**Screening crystals of three elements for a set maximum zone-centre phonon frequency without LO shift**

The task: find, among 14 crystals of three elements, a crystal whose maximum zone-centre phonon frequency without LO shift comes within 20 cm⁻¹ of 319 cm⁻¹. VASP 6.6.1 computes one candidate after the other with PBE+D3(BJ).

Earlier work has calculated the volume per atom for all candidates. The table lists them.

```
candidate       volume per atom (Å³)
HgSnSe2 (Cm)                  26.302
AgAsBr4 (C2/m)                28.032
AlCuF4 (Cmmm)                 12.132
ZrHf2S6 (R-3)                 21.601
AlBiO3 (P4mm)                 11.806
LiAlI4 (P-4m2)                33.096
GaAlP2 (P3m1)                 20.216
CaHBr (P4/nmm)                18.960
Mg2PI (R3m)                   29.044
SiPbAs2 (R3m)                 28.340
HfIN (R-3m)                   20.229
AlInTe3 (Cm)                  29.014
ReSnS4 (P-6m2)                19.624
ZrMoS4 (P-6m2)                19.322
```

The search draws on a trend in earlier results for crystals of three elements. Those with a larger volume per atom mostly show a lower maximum zone-centre phonon frequency without LO shift.

The search starts with AgAsBr4. Its maximum zone-centre phonon frequency without LO shift is 215 cm⁻¹.

The result falls short. The next candidate, HgSnSe2, has a smaller volume per atom of 26.302 Å³ and yields 207 cm⁻¹.

The value for HgSnSe2 moves the wrong way. Other factors besides the volume per atom are at work, so we keep searching. To raise the value, we try ZrHf2S6, with a volume per atom of 21.601 Å³, which is smaller. It returns 330 cm⁻¹.

The result meets the target of 319 cm⁻¹, so this crystal is the answer.